At what pressure does the mean nearest-neighbour distance of AlAs (zinc blende) equal 2.457 Å to within 0.002 Å? This is determined by PBE calculations in Quantum ESPRESSO. The set of permitted settings is restricted to 0, 1, 2 and 3 GPa.

The search begins at 1 GPa, where the value obtained is 2.467 Å. The current result is too high, and pressure usually brings the atoms closer together. The search therefore moves to 2 GPa. Result: 2.456 Å. The result lies within the tolerance, so the search ends here. Exact 2.457 Å: about 1.91 GPa, by interpolation between runs.